Adjusting the volume per atom to reach a target pressure in Zr (Pm-3m)

Our goal is a pressure of 10 GPa for Zr (Pm-3m), within 1 GPa, and the setting we can change is the volume per atom. We find it by running revPBE calculations in VASP. We cannot choose any setting we like here. The only ones we can run are 22.219, 24.239, 26.259 and 27.269 Å³.

To start, we run the calculation at 26.259 Å³. It gives −2 GPa. Let us use what we know from physics. The current value is too low, and a smaller volume means a higher pressure. That points us toward 22.219 Å³, and the calculation gives 10 GPa. This is close enough to the target of 10 GPa, so the search ends after two runs.